Using PBEsol in VASP 6.6.1, we calculate the elastic constant C13 of 11 crystals of space group I-4m2 that contain arsenic one at a time until one lies within 1.00 GPa of 60.32 GPa.

The following table gives the volume per atom of the candidates, taken from earlier calculations.

| candidate | volume per atom (Å³) |
|---|---|
| Al2GaSb2As | 26.8 |
| GaB2SbAs2 | 17.9 |
| AlGa2As3 | 22.8 |
| Al2Ga2InAs5 | 23.8 |
| AlB2AsP2 | 15.0 |
| Ga2InAs2P | 23.5 |
| Al5Sb3As2 | 26.7 |
| Al2GaBiAs2 | 25.6 |
| Al3Sb2As | 27.1 |
| Al4GaAs3N2 | 17.2 |
| Al2GaAs2N | 17.6 |

Within crystals of space group I-4m2 that contain arsenic, earlier results show that the elastic constant C13 is mostly lower when the volume per atom is larger. Candidates are chosen with this in mind.

For Al4GaAs3N2, the first candidate, the calculation gives 76.78 GPa. The result exceeds the target. We pick a crystal with a larger volume per atom, Ga2InAs2P at 23.5 Å³, and obtain 50.73 GPa. This is too low, so the next candidate has a smaller volume per atom: GaB2SbAs2, with 17.9 Å³. It gives 61.00 GPa. This crystal meets the target of 60.32 GPa, and the search stops here.